# Finding the biaxial strain in the (001) plane that gives Ga5As4P (Imm2) the wanted band gap

I looked for the biaxial strain in the (001) plane at which Ga5As4P (Imm2) has a band gap of 0.751 eV, allowing 0.020 eV either way, using LDA in GPAW 26.7.0. Only the settings -1.5, 0, +1.5 and +3 % can be run, and no values in between.

A first run at 0 % gave a value of 0.680 eV.

The result is too low, but a single run cannot indicate the direction. A second run at -1.5 % gave 0.739 eV.

With this result the target is met within the tolerance, after two runs.